The question is which of 10 crystals of four elements has a shear modulus of 35.6 GPa, to within 4.0 GPa. The shear modulus is calculated for one candidate at a time with SevenNet at the SevenNet-0 level. The table below lists the formation energy of each candidate, taken from calculations carried out previously.

| candidate | structure | formation energy (eV/atom) |
|---|---|---|
| Ta3Cr2WC6 | P3 | 0.041 |
| Gd2GaAu2Sb | P-6m2 | −0.840 |
| Si2GeSnO8 | P-1 | −2.076 |
| Mg4ZnCdO6 | P-3m1 | −2.195 |
| HfSnCO | R3m | −1.159 |
| Sc8AlGaN10 | P-1 | −1.681 |
| ZnCdSi2Bi4 | I-4 | 0.312 |
| NiPdSiGe | P2_1/m | −0.461 |
| TiSiPb2O6 | P4/mmm | −2.079 |
| TiNb2Al5Co4 | Pm | −0.388 |

Among crystals of four elements, a higher formation energy has generally gone together with a lower shear modulus in earlier results. The search makes use of this.

The first candidate is TiNb2Al5Co4, whose shear modulus comes out at 46.0 GPa.

The value lies above the target, and Ta3Cr2WC6, whose formation energy of 0.041 eV/atom is higher, is tried next. The result is 36.2 GPa.

After two runs, Ta3Cr2WC6 is found to meet the target of 35.6 GPa, with 36.2 GPa.